Aim: among 14 crystals that contain tin, find one with an estimated Vickers hardness of 23.68 GPa, within 0.70 GPa. Candidates are calculated one by one with PBE in VASP 6.6.1.

Values of volume per atom for the candidates come from earlier calculations and are given below.

| candidate | volume per atom (Å³) |
|---|---|
| Si3Ge2Sn (Imm2) | 24.01 |
| Si4SnC5 (I-4m2) | 11.53 |
| GeSn4C3 (P-43m) | 19.41 |
| Si9Sn (I-4) | 21.67 |
| Si2Ge3SnN8 (Pm) | 12.54 |
| Ge3Sn5 (P-43m) | 31.66 |
| SiSn (wurtzite) | 27.90 |
| Si7Sn (P-43m) | 22.09 |
| Si2Ge3Sn (I-4m2) | 24.33 |
| Si5SnC6 (Cm) | 11.34 |
| SiGe2Sn (P-4m2) | 25.66 |
| Si3Ge2SnN8 (Pm) | 12.16 |
| Si2Ge3Sn (Pmn2_1) | 24.38 |
| Si3Sn5 (P-43m) | 29.98 |

Earlier results suggest a rule for crystals that contain tin. Those with a larger volume per atom mostly show a lower estimated Vickers hardness, and the next candidate is picked accordingly.

The first candidate is Si3Sn5, with an estimated Vickers hardness of 4.58 GPa. That is too low, so next comes a crystal with a smaller volume per atom: Si5SnC6, at 11.34 Å³. It gives 24.31 GPa. This crystal is the one sought. The search is complete after two runs.